The aim here is to find the biaxial strain in the (100) plane at which the strain normal to the plane of Cu2Ag3PdSn2 (Pm) reaches -0.543 %, within 0.100 %. This is done with calculations using PBEsol in VASP 6.6.1. Calculations can only be carried out at the following settings: -1, -0.5, +0.5 and +1 %.

The first run, at -1 %, gives 1.253 %. The current result is too high. From physics it is known that a crystal that is stretched in a plane usually gets thinner across it. Following this, the next run used -0.5 % and gave 0.621 %.

A straight line through the last two runs reaches the target at about +0.42 %. The nearest setting available is +0.5 %, which gives -0.579 %. The result is within the tolerance, so the search is complete after three runs.

To make the steps easier to follow, every run described above is listed in the table below in the order it was made.

| strain (%) | normal strain (%) |
|---|---|
| -1 | 1.253 |
| -0.5 | 0.621 |
| 0.5 | -0.579 |